Goal: among 13 films with (001) faces, find one whose surface energy is 0.29 J/m², allowing 0.05 J/m² either way. We run SevenNet-0+D3(BJ) in SevenNet for one candidate at a time.

From previous calculations, we already know the mean nearest-neighbour distance of every candidate. They are listed below.

| candidate | crystal structure | film | mean nearest-neighbour distance (Å) |
|---|---|---|---|
| Mg3Zn2O5(001) | Immm | 15.1 Å | 2.0853 |
| MgO(001) | rock salt | 6.2 Å | 2.0973 |
| SnO2(001) | rutile | 8.0 Å | 2.0217 |
| MgSiO3(001) | C2/m | 16.7 Å | 1.7005 |
| ZrTiO4(001) | P2/c | 7.6 Å | 1.9426 |
| MgZr2O5(001) | Cmcm | 15.6 Å | 2.0073 |
| GeO2(001) | rutile | 7.2 Å | 1.8412 |
| Mg2ZnO3(001) | Immm | 18.2 Å | 2.0769 |
| TiSiO4(001) | P2/c | 4.5 Å | 1.7443 |
| RhAsTe(001) | P2_13 | 12.3 Å | 2.4888 |
| ZrO2(001) | I4_1/amd | 16.2 Å | 2.0913 |
| BeO(001) | P4_2/mnm | 12.1 Å | 1.5912 |
| RbF(001) | rock salt | 5.7 Å | 2.7956 |

In earlier results for films with (001) faces, the crystals with a lower surface energy were mostly the ones with a larger mean nearest-neighbour distance, so we use the mean nearest-neighbour distance to guide the search.

1. Starting with BeO(001), we get 2.14 J/m².
2. To bring the value down, we choose a crystal with a larger mean nearest-neighbour distance, namely RhAsTe(001) (2.4888 Å). The result is 1.05 J/m².
3. That is too high, so we pick a crystal with a larger mean nearest-neighbour distance next: RbF(001), whose mean nearest-neighbour distance is 2.7956 Å. It gives 0.26 J/m².

So this crystal matches within the tolerance, and the search stops here.